This page records a search among 10 crystals of four elements for a minimum direct gap of 2.379 eV, with a tolerance of 0.100 eV. Each candidate is calculated in turn with r2SCAN in VASP. The geometries used here come from an earlier relaxation with PBE+D3(BJ).

The following table lists the candidates together with their mean atomic mass, known beforehand.

| candidate | mean atomic mass (u) |
|---|---|
| BaBiS2F (P4/nmm) | 85.89 |
| Al2SbAsO8 (P222) | 31.55 |
| Ga2BiSbTe6 (Pm) | 123.58 |
| ZrP2H2O6 (P-3m1) | 22.83 |
| Al2AsNO8 (P222) | 22.57 |
| WMoTe2Se2 (P3m1) | 115.49 |
| In6Te3Se2S (Cm) | 105.14 |
| AlB3PN3 (Cm) | 16.55 |
| GaIn3Se2S2 (P3m1) | 79.53 |
| W2Mo2Se7S (P3m1) | 95.37 |

The choice is guided by earlier results for crystals of four elements, in which candidates with a higher mean atomic mass mostly have a smaller minimum direct gap. A first calculation, for Ga2BiSbTe6, yields a minimum direct gap of 0.389 eV. The result is too low. Choosing a lower mean atomic mass, we take GaIn3Se2S2, whose mean atomic mass is 79.53 u, and get 0.916 eV. This is below the target, so we move to a crystal with a lower mean atomic mass, namely Al2SbAsO8 (31.55 u), which gives 3.096 eV. The results gathered so far, together with the search rule, narrow the mean atomic mass of the wanted crystal to between 31.55 u and 79.53 u. As there are no untried candidates in that range, the search ends here. The closest we got was Al2SbAsO8's value of 3.096 eV.